Among 11 crystals that contain indium, one with a band gap of 2.6 eV, within 0.1 eV, was sought. The band gap was calculated for one candidate at a time with GPAW 26.7.0 at the GLLB-SC level. Structural relaxation had been performed with PBEsol before the calculations reported here. The following table lists the candidates together with their known mean atomic mass.

```
candidate          mean atomic mass (u)
LiInPI (R3m)                      69.91
GaInHgSe4 (Aem2)                 100.15
Ga2InP3 (P3m1)                    57.86
LiInO2 (I4_1/amd)                 38.44
In2S3 (Cc)                        65.16
GaIn3As2P2 (Cm)                   78.25
In2O3 (Pbcn)                      55.53
Sc2InN3 (P3m1)                    41.13
AlInO3 (P6_3/mmc)                 37.96
ScInO3 (R3c)                      41.55
GaInO3 (C2/m)                     46.51
```

Among crystals that contain indium, a higher mean atomic mass has mostly been found together with a smaller band gap in earlier results. The choice of the next candidate is guided by this. Ga2InP3 was calculated first, yielding a band gap of 1.9 eV. Since the last result was too low, a candidate with a lower mean atomic mass was taken. For GaInO3 (46.51 u), 3.9 eV was obtained. A linear estimate from the last two results indicated a mean atomic mass of about 53.89 u. The nearest remaining candidate, In2O3 (55.53 u), yielded 2.6 eV. The target of 2.6 eV is thus met within the tolerance, and the search is concluded after three runs.